There are 11 crystals that contain titanium to choose from. The target is a density of 7.734 g/cm³, with a tolerance of 0.200 g/cm³. The candidates are calculated one after another with MACE-MPA-0 in MACE.

For all candidates, the mean atomic mass is already available. The following table lists it.

```json
[
  {"candidate": "CaTiTeO2 (P4/mmm)", "mean atomic mass (u)": 49.5},
  {"candidate": "ZrHfTi2O8 (Cm)", "mean atomic mass (u)": 41.1},
  {"candidate": "TiTaPb2O6 (I4/m)", "mean atomic mass (u)": 73.9},
  {"candidate": "Sr4Ti2NbSnO12 (I4/mmm)", "mean atomic mass (u)": 42.5},
  {"candidate": "KTi2TaO6 (P4mm)", "mean atomic mass (u)": 41.2},
  {"candidate": "Ba2SrTi3O9 (P-3m1)", "mean atomic mass (u)": 43.3},
  {"candidate": "Ti3Si (P4_2/n)", "mean atomic mass (u)": 42.9},
  {"candidate": "Ti3NiPt2Ge3 (I-4m2)", "mean atomic mass (u)": 90.0},
  {"candidate": "TiTa2 (cubic Laves)", "mean atomic mass (u)": 136.6},
  {"candidate": "TiNbN2 (R-3m)", "mean atomic mass (u)": 42.2},
  {"candidate": "Ti3CoPd2Ge3 (Amm2)", "mean atomic mass (u)": 70.4}
]
```

Earlier results for crystals that contain titanium show a trend. Those with a higher mean atomic mass mostly have a higher density. We use this to guide the choice.

I started with TiTa2. The calculation gives 11.788 g/cm³.

The last result is above the target. So I looked for a lower mean atomic mass. Ti3NiPt2Ge3 has a mean atomic mass of 90.0 u and gives 8.711 g/cm³.

I drew a straight line through the last two results. It meets the target at a mean atomic mass of roughly 75.2 u. TiTaPb2O6 is nearest to this, with 73.9 u, and gives 9.284 g/cm³.

Against the rule of thumb, TiTaPb2O6 moved the result away from the target. This shows that the mean atomic mass is not all that counts. The search is not finished yet. Since the value is too high, the search moves to a lower mean atomic mass. The next candidate is CaTiTeO2, with 49.5 u. It gives 4.500 g/cm³.

The last two results define a straight line. On this line, the target lies at a mean atomic mass of about 66.0 u. The next candidate is Ti3CoPd2Ge3, with 70.4 u. It gives 7.745 g/cm³.

The result lies within the tolerance. This crystal is the answer, found after five runs.